Calculations with PBE in FLEUR were used to find the biaxial strain in its plane giving P (single layer) a band gap of 0.99 eV, within 0.02 eV. The set of settings was fixed in advance at -1.6, -0.8, 0, +0.8 and +1.6 %, so runs could be made at these values only.

A first run at 0 % gave 0.91 eV.

The result fell short of the target, but a single run gave no direction. A second run at -1.6 % gave 0.74 eV.

A straight line through the last two runs reached the target at about +0.75 %. The nearest setting available, +0.8 %, gave 0.98 eV.

This was close enough to 0.99 eV, and the search was closed after three runs.